To identify which of 9 bismuth-doped crystals reaches a change in volume per atom of 5.4 %, within 0.2 %, the candidates are calculated in turn with LDA in VASP. The candidates are listed below together with their distance to the site's neighbours, taken from earlier calculations.

| candidate | crystal structure | defect | mean distance to neighbours (Å) |
|---|---|---|---|
| ZrTiW2Si4 | Pmm2 | Bi-doped, cell of 32 atoms | 2.9373 |
| SiGeO4 | I4_1md | Bi-doped, cell of 36 atoms | 2.0955 |
| HfTiMn2O6 | R3 | Bi-doped, cell of 40 atoms | 2.3079 |
| Ag2SiTeO6 | R3 | Bi-doped, cell of 40 atoms | 2.3038 |
| InMo3Se3 | P6_3/m | Bi-doped, cell of 28 atoms | 3.3041 |
| Mg2TiGeO6 | R3 | Bi-doped, cell of 40 atoms | 2.1980 |
| MgGa2O4 | spinel | Bi-doped, cell of 28 atoms | 2.1964 |
| LiAsO3 | R-3 | Bi-doped, cell of 40 atoms | 2.0822 |
| Sn3PbTe4 | Cmmm | Bi-doped, cell of 32 atoms | 3.1279 |

Earlier results for bismuth-doped crystals indicate that a larger distance to the site's neighbours mostly comes with a smaller change in volume per atom, and the candidates are chosen with this in mind.

For Bi-doped Ag2SiTeO6, taken first, the change in volume per atom is found to be 2.9 %. The value lies below the target. The next candidate, Bi-doped SiGeO4, has a smaller distance to the site's neighbours (2.0955 Å) and yields 5.3 %. With this result, the search is concluded. This crystal meets the target.